Search among crystals of three elements for a target minimum direct gap

Which of 11 crystals of three elements has a minimum direct gap of 2.832 eV, within 0.100 eV? Candidates are run in turn with GLLB-SC in GPAW. Prior to these calculations, all structures had been relaxed with PBEsol. The mean atomic mass is already known for all candidates and is listed as follows.

| candidate | structure | mean atomic mass (u) |
|---|---|---|
| Zr3Si3N8 | C2 | 33.6 |
| NaTaO3 | R3c | 50.4 |
| KSbO3 | R-3 | 41.8 |
| Mg3ZnF8 | Cmmm | 24.2 |
| Ga3AsP2 | I-4m2 | 57.7 |
| ZnHgS2 | R3m | 82.5 |
| MgZnTe2 | P6_3mc | 86.2 |
| LiMgN | Pnma | 15.1 |
| CuAgBr2 | R3m | 82.8 |
| ZnSiN2 | R-3m | 30.4 |
| Sr4As2O | I4/mmm | 73.8 |

The choice of candidates follows a trend seen earlier for crystals of three elements. Where the mean atomic mass is higher, the minimum direct gap is mostly smaller.

Starting with NaTaO3, the calculated minimum direct gap is 5.150 eV. Above target. The next candidate, ZnHgS2, has a higher mean atomic mass of 82.5 u and returns 1.301 eV. A straight line through the two latest points meets the target near a mean atomic mass of 69.7 u, so Sr4As2O (73.8 u) is chosen. Result: 2.837 eV. That matches the target of 2.832 eV, so this crystal is the one sought. The search is complete after three runs.